The question is which biaxial strain in the (001) plane brings the minimum direct gap of AlGa2N3 (Cm) to 2.50 eV, within 0.01 eV. Calculations with PBEsol in VASP answer it. The available settings are -1.5, -0.75, 0, +0.75 and +1.5 %. No others can be run.

The first run, at 0 %, gives 2.54 eV. Too high. A probe at +0.75 % is needed to find the direction. It yields 2.47 eV. Settings 0 % and +0.75 % are neighbours. Their results enclose 2.50 eV. Neither is within the tolerance. The nearest result belongs to +0.75 %: 2.47 eV. A linear estimate gives about +0.43 %.